I am searching 12 crystals that contain oxygen for a volume per atom of 8.81 Å³, within 0.40 Å³, calculating one candidate at a time with PBEsol in VASP 6.6.1. The table below gives the mean atomic mass of each candidate, which I already had.

```
candidate      structure  mean atomic mass (u)
IrMoO4            P2_1/c                  58.7
Na2NiO2           P2_1/m                  27.3
Sr2ScTaO6         P4/mmm                  49.7
Li7Mn4IrO12           C2                  27.2
Zr3HfO8             C222                  48.3
CsKNb2O6             R3m                  45.4
Zn2CoO3             Imm2                  39.6
NaLiTa2Ge2O10         C2                  43.6
Sr4Bi2O           I4/mmm                 112.1
MgAl4CuO8          F-43m                  23.1
SiGeSn2O8          I-4m2                  38.8
SiGeP2O             P2_1                  35.7
```

For crystals that contain oxygen, earlier results suggest that when the mean atomic mass is higher, the volume per atom is mostly larger as well. That guides my next pick. Candidate 1 is Zn2CoO3. Result: 11.65 Å³. Too high. I moved to Li7Mn4IrO12, whose mean atomic mass is lower (27.2 u), and got 8.63 Å³. Good enough: this crystal meets the target, and it took two runs.